## How the strain along [11-20] under uniaxial stress can be chosen to give Zr2TiAl (R-3m) a set mean nearest-neighbour distance

The question for Zr2TiAl (R-3m) is this: at which strain along [11-20] under uniaxial stress does its mean nearest-neighbour distance come to 2.9355 Å, within 0.0005 Å? Calculations with PBE in Quantum ESPRESSO 7.5 will tell us. We should keep in mind that runs are possible only at -1.6, -0.8, 0, +0.8 and +1.6 %.

The first run, at 0 %, gives 2.9424 Å. We are above the target and need a second point to see which way to go. At −1.6 % the calculation gives 2.9457 Å.

The direction was wrong, so we move to the other side, to +0.8 %, and find 2.9390 Å. By a linear estimate from the last two runs, the target should lie at about +2.05 %. The run at +1.6 %, the nearest setting available, gives 2.9356 Å. That falls within the tolerance, so no further runs are needed, and the search is complete after four runs.